# Which of the crystals of space group P6_3/mmc reaches the wanted minimum direct gap?

Our aim is a crystal with a minimum direct gap of 3.93 eV, within 0.10 eV, among 12 crystals of space group P6_3/mmc. We calculate candidates one after the other with PBE in the unnamed plane-wave code.

The table shows the formation energy of every candidate, taken from earlier calculations.

| candidate | formation energy (eV/atom) |
|---|---|
| Zn4AlInO7 | -1.7358 |
| BaS | -2.0362 |
| LiTaS2 | -1.0715 |
| LiInO2 | -1.6184 |
| Ba3BAsO3 | -2.3001 |
| BaHfS3 | -1.8095 |
| MgS2 | -0.8450 |
| ScGa3C3 | 0.0641 |
| Ca3BAsO3 | -2.3853 |
| NaBiO2 | -1.0972 |
| RbScO2 | -2.6496 |
| LiAlO2 | -2.5023 |

For crystals of space group P6_3/mmc, earlier results show that the minimum direct gap mostly falls as the formation energy rises, with a higher formation energy giving a smaller minimum direct gap. This steers the search.

1. The search begins with Ca3BAsO3. Its minimum direct gap is 2.22 eV.
2. The result is too low, so we move to a crystal with a lower formation energy: RbScO2, with -2.6496 eV/atom. It gives 3.89 eV.

This crystal meets the criterion, and the search closes.